It was to be found which of 8 crystals that contain niobium reaches a density of states at the Fermi level of 0.418 states/eV per atom, within 0.010 states/eV per atom. For this, the candidates were calculated one at a time with PW91, using FLEUR. Before these calculations, the structures were relaxed with PBE.

The candidates are listed below together with their mean atomic mass, known from before.

\begin{tabular}{lr}
\hline
candidate & mean atomic mass (u) \\
\hline
Hf2NbC3 (P-3m1) & 80.99 \\
NbMo (Cmmm) & 94.43 \\
NbW2C3 (P-3m1) & 82.77 \\
TaNb (Cmmm) & 136.93 \\
Ta2NbC3 (P-3m1) & 81.81 \\
NbSi2 (Fddd) & 49.69 \\
NbN (WC type) & 53.46 \\
NbW (Cmmm) & 138.37 \\
\hline
\end{tabular}

For crystals that contain niobium, a higher mean atomic mass has been found in earlier results to go mostly with a higher density of states at the Fermi level. The choice was guided by this.

The first calculation was done for NbN and gave a density of states at the Fermi level of 0.111 states/eV per atom.

Too low, so the search moved to a higher mean atomic mass, choosing Hf2NbC3 at 80.99 u. It gave 0.270 states/eV per atom.

To bring the result up, NbMo was taken next, as its mean atomic mass of 94.43 u is higher. It gave 0.606 states/eV per atom.

By a linear estimate through the last two results, the target lies at a mean atomic mass of about 86.91 u. Among the remaining candidates, NbW2C3 is closest, at 82.77 u, and gave 0.424 states/eV per atom.

This agrees with the target of 0.418 states/eV per atom within the tolerance, and the search was concluded with this crystal. In total, four runs were made.